Crystals that contain tellurium: selection by density

Among 11 crystals that contain tellurium, a crystal is sought whose density equals 6.9 g/cm³, within 0.1 g/cm³. Each candidate is calculated in turn with r2SCAN+rVV10 in the unnamed code. The mean atomic mass is already known for every candidate and is listed below.

```
candidate,mean atomic mass (u)
Sc2TeS2 (R3m),56
MnGeTe3 (R-3),102
ZnTe (P6_422),96
ZrSnTe4 (P-3m1),120
Al4Si4TeS3 (Pm),37
InTe (I4/mmm),121
AlSnTe3 (P-31m),106
YGa3GeTe7 (P3m1),105
Pb2TeS (Pmmm),144
Ge4SnTe4Se (R3m),100
Bi3SbTe5Se (Cm),147
```

Among crystals that contain tellurium, a higher mean atomic mass has mostly gone with a higher density in earlier results. The choice of candidate follows this. The first candidate is Bi3SbTe5Se, with a calculated density of 7.3 g/cm³. Because the last result is too high, Pb2TeS is chosen next for its lower mean atomic mass, 144 u. It yields 7.9 g/cm³. Contrary to the rule of thumb, Pb2TeS gives a value further from the target, which shows that the mean atomic mass is not the only factor. Further candidates are calculated. A lower mean atomic mass is needed after this high result, and ZrSnTe4, at 120 u, is calculated next, giving 6.2 g/cm³. From a straight line through the two latest points, a mean atomic mass of about 130 u is expected to meet the target. Next comes InTe, whose mean atomic mass of 121 u is the closest available, with a result of 6.8 g/cm³. In total four runs were needed to find the crystal that was looked for.